Search for the share of In replaced by Ga that gives In4Te2SeS (single layer) the wanted film height

Calculations with PBE (unnamed code) were used to establish which share of In replaced by Ga brings the film height of In4Te2SeS (single layer) to 5.149 Å, with a tolerance of 0.030 Å. Runs are restricted to 0, 25, 50, 75 and 100 %.

The search begins at 25 %, where the result is 5.478 Å. This is above the target, and since a single run does not show which direction to take, a second run follows at 0 %, giving 5.753 Å. A straight line through the last two runs reaches the target at about 55 %. The nearest available setting is 50 %, which gives 5.470 Å. Moving in the same direction but further, to 75 %, yields 5.440 Å. The last step went in the right direction but not far enough, so the next run is at 100 %, which gives 5.140 Å. This lies within the tolerance, so the search ends here. To obtain 5.149 Å exactly, interpolation between the runs suggests a setting of about 99.2 %.